### Dependence of the volume per atom of BaCeO2F2 (R3m) on biaxial strain in the (10-10) plane

The biaxial strain in the (10-10) plane at which the volume per atom of BaCeO2F2 (R3m) reaches 17.062 Å³, within 0.010 Å³, is sought by calculations with PET-OMat-S in UPET. Runs are possible only at the following settings: -1, -0.5, 0, +0.5 and +1 %.

The search is started at 0 %, where 16.929 Å³ is obtained. Because stretching a crystal usually gives it more volume, and the value so far is too low, the search was moved to +1 %. A value of 17.061 Å³ was found. The target of 17.062 Å³ is thereby met within the tolerance. No further runs are needed.